The biaxial strain in the (001) plane at which the mean nearest-neighbour distance of ZnTe (zinc blende) comes to 2.6654 Å, within 0.0020 Å, is sought. Calculations were performed with PBE in VASP. No settings other than -1.2, 0, +1.2 and +2.4 % were considered in the calculations.

At +2.4 %, the first run yields 2.6965 Å.

The next run used 0 %, which gave 2.6760 Å. This setting was chosen on the side indicated by physics, since stretching a crystal usually moves its atoms apart and the preceding value was too high.

The last two runs, joined by a straight line, place the target at about -1.2 %. At -1.2 %, the nearest setting available, 2.6663 Å is obtained.

The deviation from the target is within the tolerance. The search was therefore closed.